Searching crystals that contain tungsten for a target band gap

Target: a band gap of 0.519 eV ± 0.100 eV, sought among 15 crystals that contain tungsten. Each candidate is a separate LDA calculation in Quantum ESPRESSO. The crystal structures had been relaxed beforehand with rVV10, not with the method used for these calculations.

The mean atomic mass of each candidate is already known and is listed below.

```
candidate	structure	mean atomic mass (u)
WMo3S8	P-6m2	61
ZnWO4	C2/c	52
WMoS4	P-6m2	68
WSnSe2S2	P3m1	87
ReWSeS3	P3m1	91
WMoTe2S2	P3m1	100
WMoSeS3	P3m1	76
WTe2	P6_3/mmc	146
ZnWO4	P2/c	52
WTe2	CdI2 type	146
WMoTe4	P-6m2	132
WTe2	Pmn2_1	146
ReWTe2S2	P3m1	115
WS2	R3m	83
WS2	P6_3/mmc	83
```

The choice was guided by earlier results for crystals that contain tungsten: where the mean atomic mass is higher, the band gap is mostly smaller.

A first calculation for WMoS4 returns 0.850 eV.

To bring the value down, a candidate with a higher mean atomic mass is needed. WS2 (P6_3/mmc), whose mean atomic mass is 83 u, gives 0.936 eV.

WS2 (P6_3/mmc) did not follow the expected tendency and moved away from the target, so mean atomic mass is only a partial guide. Further candidates follow. With the result too high, the next choice is WMoTe2S2, which has a higher mean atomic mass (100 u). The calculation gives 0.434 eV.

The search ends with this crystal, whose result is within the tolerance.